The band gap across crystals of 5 elements and the search for a target value

We search 16 crystals of 5 elements for one with a band gap of 3.08 eV to within 0.20 eV. Candidates are calculated one after another using r2SCAN in GPAW 26.7.0. The calculations start from structures that had been relaxed with PBE.

The table below lists the known mean atomic mass of every candidate.

```json
[
  {"candidate": "HfTiSiGeO8 (I-4m2)", "mean atomic mass (u)": 37.9},
  {"candidate": "ScInSiGeO7 (P1)", "mean atomic mass (u)": 33.9},
  {"candidate": "KLiTaNbO6 (C2)", "mean atomic mass (u)": 41.6},
  {"candidate": "Sc2AlGaIn2N6 (Cm)", "mean atomic mass (u)": 41.7},
  {"candidate": "NaLiHf4Cu2Se10 (Amm2)", "mean atomic mass (u)": 92.3},
  {"candidate": "BaSrHfTiO6 (F-43m)", "mean atomic mass (u)": 54.7},
  {"candidate": "TiSi2GeN4O2 (P1)", "mean atomic mass (u)": 26.5},
  {"candidate": "BaZrSnPbO6 (F-43m)", "mean atomic mass (u)": 65.0},
  {"candidate": "NaLiTaNbO6 (Cm)", "mean atomic mass (u)": 40.0},
  {"candidate": "CeYZn2Cu2P4 (Pm)", "mean atomic mass (u)": 61.1},
  {"candidate": "BaZrAl4Si2Ge2 (P2/m)", "mean atomic mass (u)": 53.8},
  {"candidate": "InTlGeI3Cl3 (R3m)", "mean atomic mass (u)": 97.7},
  {"candidate": "Zn2Al2GaInO8 (Cm)", "mean atomic mass (u)": 35.5},
  {"candidate": "Ti2Al2Ni2CuRu (P4mm)", "mean atomic mass (u)": 54.0},
  {"candidate": "NaLiNbPS6 (R3)", "mean atomic mass (u)": 34.6},
  {"candidate": "TaWMo2Si4Ge4 (Imm2)", "mean atomic mass (u)": 80.0}
]
```

For crystals of 5 elements, earlier results indicate that the band gap is mostly smaller when the mean atomic mass is higher. The search makes use of this. The first candidate is CeYZn2Cu2P4, with a band gap of 0.00 eV. With the result below the target, we continue with TiSi2GeN4O2, whose mean atomic mass is lower at 26.5 u. It gives 3.01 eV. No further crystals need to be examined, since this one meets the target within the tolerance.